The question was at which biaxial strain in the (001) plane the strain normal to the plane of Sn2SeS (Pmm2) comes to 1.4 %, within 0.2 %. I answered it by calculations with r2SCAN+SOC in VASP 6.6.1. Only the settings -2, -1, +1 and +2 % can be run, and no values in between.

The first run, at +2 %, gave -1.8 %. With the result too low, I relied on the fact that a crystal that is stretched in a plane usually gets thinner across it. That points towards -1 %, which gave 1.0 %.

This was a step in the right direction but not a sufficient one, so I went on to -2 %. It gave 2.0 %. I was not able to find a setting that reaches the target. The results for -2 % and -1 %, which are adjacent among the available settings, bracket 1.4 % without either being within the tolerance. The closest result is that of -1 %, 1.0 %. On a straight line between the two, the target would be reached at about -1.4 %.